# Minimum direct gap among crystals of three elements

We look among 11 crystals of three elements for one with a minimum direct gap of 0.60 eV, within 0.05 eV. Each candidate is calculated separately with r2SCAN+rVV10 in VASP 6.6.1. Each crystal structure was first relaxed with rev-vdW-DF2, and the calculations started from these geometries. The following table gives the known mean atomic mass of each candidate.

```
candidate  structure  mean atomic mass (u)
Zr2SeS3         P3m1                  59.6
Mo2Te3S         P3m1                 101.1
Bi2TeO2          R3m                 115.5
HfSnS4         P-3m1                  70.9
CdPTe3           R-3                 105.2
Ge2SeS        Pmn2_1                  64.1
Mo4Te5Se3       P3m1                 104.9
Mo2Te3Se        Imm2                 108.9
WMoO4          P-6m2                  57.3
Al3B5N8           Pm                  15.4
In2ICl          Amm2                  98.0
```

In earlier work on crystals of three elements, crystals with a higher mean atomic mass mostly had a smaller minimum direct gap. We rely on this trend, within crystals of three elements, to pick the next candidate.

Starting with Mo2Te3Se, we find a minimum direct gap of 0.92 eV. The value exceeds the target. Next is Bi2TeO2, with a higher mean atomic mass, namely 115.5 u. The calculation gives 0.63 eV. This is the crystal that meets the target of 0.60 eV, so the search is complete.